# Which biaxial strain in the (001) plane gives ZnNi4O5 (Immm) the wanted density

The aim is to find the biaxial strain in the (001) plane at which the density of ZnNi4O5 (Immm) comes to 6.451 g/cm³, within 0.010 g/cm³, using SevenNet-0 calculations in SevenNet 0.13.0. Calculations can be carried out only at the following settings: 0, +1, +2 and +3 %.

The first run, at 0 %, gives 6.585 g/cm³.

It is known that stretching a crystal usually lowers its density. With the current value too high, the search moves to +2 %, and the run returns 6.446 g/cm³.

This meets the target of 6.451 g/cm³ within the tolerance, and no further runs are needed after two runs.